The aim is to find the biaxial strain in the (10-10) plane at which Nb3CrS6 (P6_322) has a density of 5.09 g/cm³, within 0.01 g/cm³. Each run is a PBEsol calculation in the unnamed code. Runs are possible at 0, +0.5, +1 and +1.5 % only.

The first run, at 0 %, gives 5.17 g/cm³.

The current value is too high. Since stretching a crystal usually lowers its density, the next run uses +0.5 %, which gives 5.14 g/cm³.

A straight line through the last two runs reaches the target at about +1.33 %. The nearest available setting is +1.5 %, which gives 5.06 g/cm³.

The last two results, joined by a straight line, reach the target at about +1.12 %. At +1 %, the nearest available setting, the result is 5.10 g/cm³.

This is within the tolerance, and the search ends after four runs.

All runs described above are listed below in the order in which they were made.

| strain (%) | density (g/cm³) |
|---|---|
| 0 | 5.17 |
| 0.5 | 5.14 |
| 1.5 | 5.06 |
| 1 | 5.10 |